Using PBE in GPAW 26.7.0, we calculate the ionisation energy of 8 films with (010) faces in sequence until one reaches 5.010 eV within 0.080 eV.

For each candidate, the mean nearest-neighbour distance is known from earlier calculations and is listed below.

```
candidate,crystal structure,film,mean nearest-neighbour distance (Å)
ZrGeO4(010),P2_1/m,5.6 Å,1.841
Ge2BiSbTe5(010),Cm,9.2 Å,2.819
AlGaSe3(010),Cc,10.3 Å,2.388
Ge2SnTe3(010),Cm,4.3 Å,2.874
ZnHg2Te3(010),Imm2,20.6 Å,2.733
Zn2BeTeS2(010),Imm2,7.8 Å,2.283
CdP2(010),Pna2_1,5.5 Å,2.345
Si2N2O(010),Cmc2_1,8.3 Å,1.663
```

For films with (010) faces, a lower ionisation energy has mostly been found together with a larger mean nearest-neighbour distance, and the selection relies on this. Starting with AlGaSe3(010), we obtain an ionisation energy of 5.962 eV. The value is too high. Next comes Ge2BiSbTe5(010), with a larger mean nearest-neighbour distance of 2.819 Å, giving 4.612 eV. The last two results, joined by a straight line, point to a mean nearest-neighbour distance of roughly 2.692 Å. ZnHg2Te3(010), with 2.733 Å, is nearest among those left and returns 4.995 eV. After three runs, this crystal is identified as the one sought.